This section seeks the biaxial strain in the (0001) plane that brings the strain normal to the plane of TiTa2NbC4 (R3m) to −1.797 %, within 0.200 %. The calculations are done with PET-MAD-S 1.6 in UPET 0.3.1. Only the settings -2, -1, +1 and +2 % were available for the runs.

A first run is made at +1 % and gives −0.850 %. It is known that a crystal that is stretched in a plane usually gets thinner across it. With the present value too high, the next run therefore uses +2 %, which yields −1.668 %. With this value inside the tolerance, the search is complete after two runs.